Here the question is which of 10 films with (11-20) faces has a surface energy of 1.948 J/m², within 0.080 J/m². To answer it, I calculate the surface energy with PET-OMAD-S in UPET, one crystal at a time.

I start from the mean nearest-neighbour distance of each candidate, known from earlier calculations:

```
candidate          crystal structure    film  mean nearest-neighbour distance (Å)
In2CN(11-20)                    R-3m   6.7 Å                                2.263
GaAl3As4(11-20)                P-3m1   9.3 Å                                2.470
ZrSiC2(11-20)                    R3m   9.9 Å                                1.936
TiSi3C4(11-20)                  P3m1   6.3 Å                                1.835
AlCu(11-20)                  WC type  13.8 Å                                2.494
TiBeB(11-20)                   P-6m2   6.6 Å                                1.992
Zn3Te2Se(11-20)                 P3m1   4.3 Å                                2.470
Li4Ag2PbBi(11-20)                R3m   9.4 Å                                2.763
MoSiC2(11-20)                    R3m   9.3 Å                                1.882
Zn2TeSe(11-20)                  P3m1   8.2 Å                                2.446
```

Among films with (11-20) faces, a larger mean nearest-neighbour distance mostly goes with a lower surface energy, as earlier results show. This tells me which candidate to try. For TiSi3C4(11-20), the first crystal I calculate, the result is 2.303 J/m². The result lies above the target. Next I take ZrSiC2(11-20), with a larger mean nearest-neighbour distance of 1.936 Å, and obtain 1.241 J/m². The linear estimate from the last two results is a mean nearest-neighbour distance of about 1.869 Å. Among the remaining crystals, MoSiC2(11-20) with 1.882 Å is nearest, and its result is 2.114 J/m². The search ends without a match. The rule that guided it, together with the results so far, places the wanted mean nearest-neighbour distance between 1.882 Å and 1.936 Å, and I have no untried candidate in that interval. Of the crystals I computed, MoSiC2(11-20) came closest at 2.114 J/m².